Question: at which biaxial strain in the (0001) plane does the effective electron mass of LuYO3 (P3m1) reach 0.420 mₑ, within 0.004 mₑ? Calculations with PBEsol in GPAW are used to find out. Structures used here were first relaxed at the PBE level. Runs can be done only at -3, -1.5, 0, +1.5 and +3 %.

Starting at 0 %, the calculation gives 0.433 mₑ.

The value is above the target. To learn the direction, -1.5 % is tried next and gives 0.457 mₑ.

The last two runs, joined by a straight line, put the target near +0.8 %. Next is +1.5 %, the nearest available, with 0.412 mₑ.

Between 0 % and +1.5 % the result passes 0.420 mₑ, yet both miss the tolerance. There is no setting in between. Best available: +1.5 %, giving 0.412 mₑ. By a straight line between the two, the target would be reached at roughly +0.9 %.

All runs described above are listed below in the order they were made.

| strain (%) | electron mass (mₑ) |
|---|---|
| 0 | 0.433 |
| -1.5 | 0.457 |
| 1.5 | 0.412 |